Ti2InC (P6_3/mmc): the pressure is sought at which the lattice parameter a equals 3.100 Å within 0.004 Å. Runs use CHGNet 0.3.0 in the chgnet package. The available settings are limited to 0, 3, 6, 9 and 12 GPa.

The first run, at 0 GPa, gives 3.147 Å. The value is too high. Since pressure usually shortens the lattice parameters, the next setting is 3 GPa, which gives 3.123 Å. The last two runs, joined by a straight line, put the target near 5.9 GPa. The run at 6 GPa, the closest setting available, gives 3.099 Å. This meets the target. Result: 6 GPa, 3.099 Å, after three runs.